This search concerns ZrTi2Pb3O9 (P4mm): which biaxial strain in the (001) plane brings its minimum direct gap to 2.2 eV, within 0.1 eV? Each run is a calculation with PBE in SIESTA 5.4.2. The structures used were those relaxed previously with PBEsol, a separate method. Only the settings -1, 0, +1 and +2 % are available for runs.

The first run, at 0 %, gives 2.0 eV. The value is too low, but a single run does not indicate the direction. A second run at -1 % gives 2.2 eV. The result lies within the tolerance of the target value, so the search is complete after two runs.